Biaxial strain in the (111) plane as a handle on the volume per atom of CaS (rock salt)

At which biaxial strain in the (111) plane does the volume per atom of CaS (rock salt) reach 22.22 Å³, to within 0.03 Å³? We answer this with PBEsol calculations in GPAW 26.7.0. Runs are possible only at the following settings: -0.8, 0, +0.8 and +1.6 %.

Starting at +1.6 %, we get 22.88 Å³.

The current result is too high. We know that stretching a crystal usually gives it more volume, so we move to +0.8 %, and the value there is 22.66 Å³.

A linear estimate from the last two runs puts the target near −0.80 %. We run at −0.8 %, the closest setting available, and get 22.21 Å³.

This meets the target of 22.22 Å³ within the tolerance, so no further runs are needed. In total the search took three runs.